We want to know at which strain along [1-100] under uniaxial stress the mean nearest-neighbour distance of TiSn3SeS7 (P3m1) comes to 2.5230 Å, allowing 0.0020 Å either way. PET-OMat-S+D3(BJ) calculations in UPET 0.3.1 will tell us. You can only run the calculation at the following settings: -2.4, -1.6, -0.8 and 0 %.

The calculation at 0 % comes out at 2.5493 Å. So far the value is too high. Since stretching a crystal usually moves its atoms apart, the next run uses -1.6 %, which gives 2.5277 Å.

The result moved the right way without reaching the target. A run further on, at -2.4 %, gives 2.5193 Å. The target of 2.5230 Å sits between the results for -2.4 % and -1.6 %, but no setting lies between these two, and neither result is within the tolerance. The closest is -2.4 %, with 2.5193 Å. A straight line through both results hits the target at about -2.05 %.